### Pressure needed for a given mean nearest-neighbour distance in AlGaPN (P3m1)

At which pressure does the mean nearest-neighbour distance of AlGaPN (P3m1) reach 2.069 Å, within 0.001 Å? Calculations with PET-OMat-S in UPET answer this. Runs are possible only at 0, 1.5, 3 and 6 GPa.

The search begins with a run at 0 GPa, which gives 2.084 Å.

The current value is too high. The next setting follows from physics, because pressure usually brings the atoms closer together. We choose 3 GPa. It yields 2.069 Å. The tolerance is met, so the search ends. It took two runs in total.